## Finding the strain along [001] under uniaxial stress that gives CaSn (Cmcm) a chosen density

What strain along [001] under uniaxial stress brings the density of CaSn (Cmcm) to 4.461 g/cm³? We accept anything within 0.004 g/cm³ and find it with WC calculations in SIESTA. Keep in mind that runs are possible only at -2, -1, 0, +1 and +2 %, and at no other setting.

The first run is at +1 %, and it gives 4.439 g/cm³.

The value so far is too low. We know that stretching a crystal usually lowers its density, so the next setting should be on the side this points to. That is −1 %, and it gives 4.482 g/cm³.

From the last two runs, a linear estimate says about 0.0 %. We go to 0 %, as close as we can get, and the result is 4.460 g/cm³.

That is within the tolerance of the target, so the search ends here.